PBE calculations in Quantum ESPRESSO, one candidate at a time, seek a density of states near the Fermi level of 0.80 states/eV per atom (within 0.02 states/eV per atom) among 12 films that contain tantalum. Earlier calculations give the following values of mean nearest-neighbour distance for the candidates:

```
candidate	crystal structure	film	mean nearest-neighbour distance (Å)
Ti3Ta2N5(110)	–	8 Å, Ta at the surface	2.1131
TaW(110)	CsCl type	11.5 Å	2.7678
HfTa2NbO8(010)	Imm2	10.5 Å	1.9764
Ta2NbC3(010)	Immm	6.7 Å	2.1638
TaC(001)	rock salt	13.4 Å	2.1816
HfTaSi(110)	Fmmm	8.9 Å	2.6542
TaSiC2(10-10)	P6_3mc	5.6 Å	1.8922
TiTaSi3Ge(100)	C2	8.5 Å	2.5448
TaWMo(010)	–	14 Å, Mo at the surface	2.7213
HfTaC2(10-10)	R-3m	5.6 Å	2.0777
Ta2Au(001)	–	10 Å, Au at the surface	2.8418
TaNbC2(11-20)	P-6m2	7.6 Å	2.1426
```

In earlier results for films that contain tantalum, the density of states near the Fermi level is mostly higher where the mean nearest-neighbour distance is larger. Candidates are chosen accordingly.

1. The search starts with HfTaC2(10-10), whose density of states near the Fermi level comes out as 0.56 states/eV per atom.
2. Too low. Next is TiTaSi3Ge(100), whose mean nearest-neighbour distance is larger at 2.5448 Å, giving 0.53 states/eV per atom.
3. The result for TiTaSi3Ge(100) goes the wrong way, showing that mean nearest-neighbour distance is not all that counts. The search continues. Since the value is too low, the search moves to a larger mean nearest-neighbour distance: Ta2Au(001) (2.8418 Å), giving 0.94 states/eV per atom.
4. By a straight line through the last two results, the target lies at a mean nearest-neighbour distance of about 2.7404 Å. TaWMo(010) (2.7213 Å) is nearest and yields 0.65 states/eV per atom.
5. A straight line through the last two points calls for a mean nearest-neighbour distance of about 2.7836 Å. TaW(110), whose mean nearest-neighbour distance is 2.7678 Å, comes nearest and gives 0.80 states/eV per atom.

The value falls inside the tolerance, so the search stops with this crystal.